We determine, with SCAN calculations in VASP 6.6.1, the strain along the line at right angles to a shortest lattice vector under uniaxial stress that brings the mean nearest-neighbour distance of C (single layer) to 1.423 Å within 0.001 Å. The available settings are limited to 0, +1.2, +2.4 and +4.8 %.

The search begins at 0 %, with a result of 1.416 Å.

So far the value is too low. The next setting, +2.4 %, is chosen on the side indicated by the fact that stretching a crystal usually moves its atoms apart, and it gives 1.422 Å.

With this result inside the tolerance, the search is complete after two runs.